Adjustment of biaxial strain in the (100) plane to reach the required Fermi velocity of SnBi (I-4m2)

The task was to find the biaxial strain in the (100) plane at which the Fermi velocity of SnBi (I-4m2) reached 11.490 ×10⁵ m/s, within 0.050 ×10⁵ m/s. This was determined with r2SCAN calculations in the unnamed plane-wave code. Runs were possible only at 0, +1.2, +2.4 and +3.6 %.

Run one was done at +3.6 % and gave 11.792 ×10⁵ m/s. Since the first run was already at the limit of the range and gave too high a value, the remaining settings all lay in one direction. +2.4 % was selected next. Result: 11.476 ×10⁵ m/s. This was within the tolerance, and the search ended after two runs. Interpolation between the runs placed the exact value of 11.490 ×10⁵ m/s at about +2.45 %.